**On the biaxial strain in the (0001) plane at which Mg3Sb2 (P-3m1) attains a set mean nearest-neighbour distance**

Target: a mean nearest-neighbour distance of 2.8484 Å for Mg3Sb2 (P-3m1), within 0.0050 Å, reached by adjusting the biaxial strain in the (0001) plane. Each run is a PBEsol calculation in VASP 6.6.1. Runs are restricted to the settings -3, -1.5, 0, +1.5 and +3 %.

First, 0 % is tried, giving 2.8771 Å. So far the result is too high. It is known that stretching a crystal usually moves its atoms apart. The next setting was therefore -1.5 %, which gave 2.8514 Å. The target is reached within the tolerance, and the search is stopped.